Tuning of the Young's modulus of YGaN2 (P3m1) by biaxial strain in the (0001) plane

At which biaxial strain in the (0001) plane does the Young's modulus of YGaN2 (P3m1) come to 98.95 GPa, within 1.00 GPa? This is answered by PBEsol calculations carried out in Quantum ESPRESSO. Only -3, -2, -1 and 0 % are supported as settings for new runs.

Starting at -2 %, the result is 92.58 GPa. Since the result is too low and one run does not show the direction, 0 % is tried next. The result is 101.96 GPa. A linear estimate from the last two runs puts the target near -0.6 %. At -1 %, the closest setting available, 99.10 GPa is obtained. With this, 98.95 GPa is matched within the tolerance after three runs, and the search is closed.